I go through 10 crystals of space group Cm one by one, calculating the maximum zone-centre phonon frequency without LO shift with SevenNet-0 in SevenNet, until one is within 20.0 cm⁻¹ of 679.1 cm⁻¹.

I collect the volume per atom of each candidate from earlier calculations in the table below.

| candidate | volume per atom (Å³) |
|---|---|
| Al3Ga4InN8 | 11.781 |
| ZrHfNb2O8 | 13.737 |
| Lu2AlGaO6 | 12.063 |
| Si3Sn6Pb | 31.809 |
| Cd7HgSe8 | 30.108 |
| Hf2Ti3MoN6 | 10.432 |
| Mg4TeSe3 | 28.661 |
| Si7Ge3 | 21.298 |
| Zn3Be3Se2S4 | 18.383 |
| Al2SiGeO7 | 10.770 |

For crystals of space group Cm, earlier results suggest that the maximum zone-centre phonon frequency without LO shift is mostly lower where the volume per atom is larger. I pick candidates on that basis. I start with Zn3Be3Se2S4: 528.5 cm⁻¹. Too low. I switch to a smaller volume per atom, choosing Lu2AlGaO6 at 12.063 Å³: 760.6 cm⁻¹. The linear estimate from the last two results is a volume per atom of roughly 14.282 Å³. The closest remaining candidate is ZrHfNb2O8, at 13.737 Å³. Result: 673.4 cm⁻¹. This is the crystal sought. Search finished after three runs.